### Finding a crystal with a target maximum zone-centre phonon frequency without LO shift among crystals of space group R3m

The question is which of 13 crystals of space group R3m has a maximum zone-centre phonon frequency without LO shift of 781 cm⁻¹, within 20 cm⁻¹. The maximum zone-centre phonon frequency without LO shift was calculated for one candidate at a time, with PBE in the unnamed plane-wave code.

Earlier calculations provide the mean nearest-neighbour distance for every candidate, as shown in the following table.

```
candidate,mean nearest-neighbour distance (Å)
In2PN,2.295
Al2Ga2Sb3As,2.613
NbBC2,1.782
Al2In2Sb3As,2.674
Be3CdTe2S2,2.323
TiZnSeC,2.076
AlAgSeS,2.339
In5As4N,2.526
In2CO,2.206
In4CdAs4Se,2.663
Ga2CO,1.986
Al2CO,1.924
SrCaNCl,2.644
```

The choice of the next candidate is guided by earlier results for crystals of space group R3m, in which a larger mean nearest-neighbour distance mostly coincided with a lower maximum zone-centre phonon frequency without LO shift.

Starting with In4CdAs4Se, the result is 211 cm⁻¹.

The value is too low. Moving to a smaller mean nearest-neighbour distance, the next candidate was NbBC2, with 1.782 Å, and it gave 773 cm⁻¹.

With this result, the crystal sought has been found, after two runs.